# Search among crystals that contain tungsten for a given density

Question: which of 11 crystals that contain tungsten has a density of 10.4 g/cm³, within 0.4 g/cm³? The density is calculated with PET-OMat-S in UPET, one candidate at a time.

For all candidates the mean atomic mass is available in advance, as listed below.

```
candidate          mean atomic mass (u)
Ti2TaWN2 (P4mm)                   81.42
CoCu4IrWMo (Amm2)                 98.14
TiCo6W (P-6m2)                    73.16
Cr7WN8 (P3m1)                     41.24
TiWO5 (Pmm2)                      44.53
CuW (P4/nmm)                     123.69
WSnO5 (Pmc2_1)                    54.65
CoNiW2Si8 (P2/m)                  59.17
TiW4 (R-3m)                      156.65
Ta5WC6 (C2/m)                     96.72
AlW2C (P6_3/mmc)                 101.67
```

For crystals that contain tungsten, earlier results indicate that the density is mostly higher when the mean atomic mass is higher. This is used to select candidates. Run 1: TiWO5, density 5.4 g/cm³. This is too low, so a crystal with a higher mean atomic mass is next: Ta5WC6, with a mean atomic mass of 96.72 u. It gives 14.5 g/cm³. By a linear estimate, the target corresponds to a mean atomic mass of roughly 73.21 u. Of those left, TiCo6W, at 73.16 u, is the closest and yields 10.6 g/cm³. With a deviation from 10.4 g/cm³ inside the tolerance, this crystal is the one sought.